The question here is at which share of As replaced by Sb the lattice parameter c of AlTlAsP (P3m1) reaches 7.10 Å, within 0.02 Å. I answered it with r2SCAN calculations in VASP 6.6.1. Keep in mind that we can run it at 0, 25, 50, 75 and 100 %, and at no other setting.

Starting at 100 %, the result was 7.20 Å.

Next comes 50 %, with a result of 7.01 Å. The reason for this choice is that the first run, at an end of the available settings, gave a value that was too high, which leaves only one side open.

A straight line through the last two runs reaches the target at about 74 %. The nearest setting available is 75 %, which gave 7.10 Å.

That meets the target within the tolerance, so there was no need to go further. In all, the search used three runs.

I have collected all of these runs in the table below, kept in the order in which they were made.

```
share replaced (%)  c (Å)
100                  7.20
50                   7.01
75                   7.10
```